**Screening of crystals that contain lanthanum for a target formation energy**

Calculations with vdW-DF-C09 in SIESTA were performed for one candidate at a time, to identify which of 14 crystals that contain lanthanum has a formation energy of -2.81 eV/atom within 0.10 eV/atom. The candidates and their known values of mean atomic mass are given in the table below.

```
candidate             mean atomic mass (u)
LaCoNiGe2 (P4/mmm)                   80.36
LaCu5 (P6/mmm)                       76.11
Ba2LaTaO6 (R-3)                      69.05
KLaNb2O6 (I-42m)                     45.98
Ba3LaTaAl3O12 (Amm2)                 50.24
La2ScAlO6 (R-3)                      44.58
LaAg (CsCl type)                    123.39
La2Al4Ni3Ag3 (Amm2)                  73.79
Ba2La2CuO6 (I4/mmm)                  64.73
LaCu (CsCl type)                    101.23
LaAu (CsCl type)                    167.94
LaCo2Ge2 (I4/mmm)                    80.41
La2Al4Ag3Au3 (Amm2)                 108.36
LaAuGe (P6_3mc)                     136.17
```

Earlier results for crystals that contain lanthanum show that those with a higher mean atomic mass mostly have a higher formation energy. This trend guided the choice of candidates.

The first candidate is La2Al4Ag3Au3, with a formation energy of -0.52 eV/atom.

Too high. Moving to a lower mean atomic mass, the next candidate is Ba3LaTaAl3O12 (50.24 u), which yields -3.41 eV/atom.

A straight line through the last two results puts the target at a mean atomic mass of about 62.31 u. Of the remaining candidates, Ba2La2CuO6 (64.73 u) comes nearest and gives -2.80 eV/atom.

The result matches the target of -2.81 eV/atom within the tolerance, so this is the crystal sought.